We want to find the biaxial strain in the (001) plane at which the in-plane stress of YSc2GaN4 (P4/mmm) reaches -2.54 GPa, within 0.50 GPa. To answer this, we run calculations with PBE in VASP. Only the settings -1.5, -0.75, +0.75 and +1.5 % are open to us for calculations.

We begin with a run at +1.5 %, which gives 4.12 GPa. The current value is too high, and more stretching needs more tensile stress. The next setting is therefore +0.75 %. It returns 2.17 GPa. We fit a straight line to the last two runs and find the target at roughly -1.06 %. Running at -0.75 %, the nearest available setting, gives -2.38 GPa. This meets the target of -2.54 GPa within the tolerance, and the search finishes after three runs.

To keep track of the steps, the table below sets out every run in the order in which it happens.

```
strain (%)	in-plane stress (GPa)
1.5	4.12
0.75	2.17
-0.75	-2.38
```